To find a crystal among 13 films with (111) faces whose surface energy is 0.94 J/m², within 0.07 J/m², we run MACE-MPA-0 calculations in MACE 0.3.16 for one candidate at a time.

We begin from the mean nearest-neighbour distance of each candidate, known from earlier calculations and shown in the table below.

| candidate | crystal structure | film | mean nearest-neighbour distance (Å) |
|---|---|---|---|
| Cs2MoCl6(111) | Fm-3m | 12.2 Å | 2.7016 |
| Cu2O(111) | Pn-3m | 4.9 Å | 1.8526 |
| Co(111) | fcc | 6.0 Å | 2.4599 |
| AlFe3(111) | Cu3Au type | 6.2 Å | 2.5201 |
| K2S(111) | antifluorite | 8.5 Å | 3.2505 |
| K(111) | bcc | 13.6 Å | 4.5652 |
| PdRu3(111) | Cu3Au type | 4.4 Å | 2.5914 |
| Cu3Au(111) | Cu3Au type | 8.7 Å | 2.6215 |
| FePd3(111) | Cu3Au type | 11.2 Å | 2.7100 |
| Au(111) | fcc | 9.4 Å | 2.9356 |
| Th3Y(111) | Cu3Au type | 11.5 Å | 3.5072 |
| Ni3Pt(111) | Cu3Au type | 6.2 Å | 2.5435 |
| Mg2Si(111) | antifluorite | 18.3 Å | 2.7208 |

Earlier results help here. Among films with (111) faces, those whose mean nearest-neighbour distance is larger mostly have a surface energy that is lower, and this guides the choice. The search opens with K(111), whose surface energy is 0.08 J/m². That falls short, so a crystal with a smaller mean nearest-neighbour distance is next. For Th3Y(111), with a mean nearest-neighbour distance of 3.5072 Å, we find 0.92 J/m². It matches the target of 0.94 J/m², and the search stops with this crystal.